Tuning the minimum direct gap of LiCl (rock salt) by biaxial strain in the (110) plane

The question was at which biaxial strain in the (110) plane the minimum direct gap of LiCl (rock salt) reaches 7.219 eV, within 0.030 eV. We answered it with r2SCAN calculations in VASP. The possible settings were -3, -1.5, 0, +1.5 and +3 %, and runs were restricted to these.

The search began at 0 %. The result was 7.441 eV.

The value was above the target. Since the direction was not yet known, we tried +1.5 % next and got 7.233 eV.

The value was within the tolerance, so we stopped after two runs.